This workflow looks for the strain along [110] under uniaxial stress that brings the volume per atom of Ge (diamond) to 23.1 Å³, allowing a deviation of 0.1 Å³, and answers the question with PBEsol calculations in Quantum ESPRESSO 7.5. The available settings are -1, 0, +1 and +2 %, and runs at any other setting are not possible.

At -1 %, the starting point, the result is 22.7 Å³. It is known that stretching a crystal usually gives it more volume. With the value so far too low, the workflow continues on the side this indicates and calculates +1 %, which yields 22.9 Å³. The value approached the target but did not reach it, so the next run is made further along, at +2 %, giving 23.1 Å³. The result is within the tolerance, so the workflow accepts it and stops the search.